To find where the uniaxial stress of YNbO4 (P2_1/c) comes to -1.7 GPa, within 0.3 GPa, we vary the strain along [001] under uniaxial stress and calculate each setting with PET-OMAD-S in UPET 0.3.1. We can compute the crystal only at -2.4, -1.2, +1.2 and +2.4 %.

A first calculation at -2.4 % yields -3.2 GPa. The current value is too low. It is known that more stretching needs more tensile stress, so the search shifts to -1.2 % and finds -1.6 GPa. That is within the tolerance, so the search stops here. Between the runs, an interpolation puts the exact target of -1.7 GPa at about -1.27 %.